A search over biaxial strain in the (110) plane for the wanted density of FeNiPt2 (P4/mmm)

Which biaxial strain in the (110) plane brings the density of FeNiPt2 (P4/mmm) to 14.751 g/cm³? We accept anything within 0.040 g/cm³. To find out, we run PBE in VASP. Nothing between the listed points is computed. The available settings are 0, +1, +2 and +3 %.

First try: 0 %. That gives 15.230 g/cm³.

Right now we are too high. From physics, stretching a crystal usually lowers its density. So the next run should use +2 %. That run gives 14.842 g/cm³.

Right direction, too small a step. We push on to +3 %. The result is 14.640 g/cm³.

We have bracketed 14.751 g/cm³ between +2 % and +3 %. There is no setting between these two. Neither result is close enough. The best we have is +2 %, at 14.842 g/cm³. Interpolating linearly, the target would sit at about +2.5 %.

Every run described above is in the next table. The rows follow the order of the runs.

```
strain (%)  density (g/cm³)
0                    15.230
2                    14.842
3                    14.640
```